**Setting the strain along [110] under uniaxial stress to match a wanted volume per atom for W (Pm-3n)**

We want to find the strain along [110] under uniaxial stress at which W (Pm-3n) has a volume per atom of 15.916 Å³, give or take 0.004 Å³. The runs use MS1 in VASP 6.6.1. The set of settings that can be run is fixed to -1.5, -1, -0.5 and 0 %.

To begin, we calculate at 0 %. The result is 15.942 Å³.

The current result is too high. It is known that stretching a crystal usually gives it more volume, so the search continues with -1 %. This gives 15.887 Å³.

The last two results, joined by a straight line, point to about -0.47 %. Running at the nearest available setting, -0.5 %, gives 15.915 Å³.

That is close enough to 15.916 Å³, and the search ends after three runs.